Using MACE-MPA-0 in MACE 0.3.16, we search for the share of Ga replaced by In at which the Poisson's ratio of AlGa2Sb2As (Cm) equals 0.2832 within 0.0009. The available settings are limited to 0, 25, 50 and 75 %.

The first run, at 0 %, gives 0.2792.

Since the first run, at an extreme setting, came out too low, settings on only one side are left. Next: 25 %, giving 0.2834.

This is close enough to the target, and the search ends after two runs.

An interpolation between the runs gives about 23.8 % for exactly 0.2832.